Transverse speed of sound screening of crystals of space group Pm that contain silicon

We search 13 crystals of space group Pm that contain silicon for a transverse speed of sound of 2.47 km/s within 0.07 km/s, running PET-OMAD-S in UPET on one candidate after another. The mean atomic mass is known beforehand for each candidate:

| candidate | mean atomic mass (u) |
|---|---|
| HfTi2VSi8 | 46 |
| HfTi2NbSi8 | 49 |
| Pd4Si3Ge | 73 |
| HfTi2TaSi8 | 57 |
| ZrHfPd2Si4 | 74 |
| Si7Pb | 50 |
| Hf2TiIrSi4 | 89 |
| SiSnPbC | 92 |
| HfTi2MoSi8 | 50 |
| Si5PbN8 | 33 |
| ZrTiSiGe | 60 |
| Ta2Nb2Si3Ge | 88 |
| SiGeSnN4 | 39 |

Among crystals of space group Pm that contain silicon, those with a higher mean atomic mass mostly have a lower transverse speed of sound, according to earlier results. We use this to choose the next candidate.

The first calculation, for HfTi2TaSi8, returns a transverse speed of sound of 3.76 km/s.

Too high. The next choice is Hf2TiIrSi4, with a higher mean atomic mass of 89 u, and it returns 2.49 km/s.

That value meets the target, which identifies this crystal and ends the search.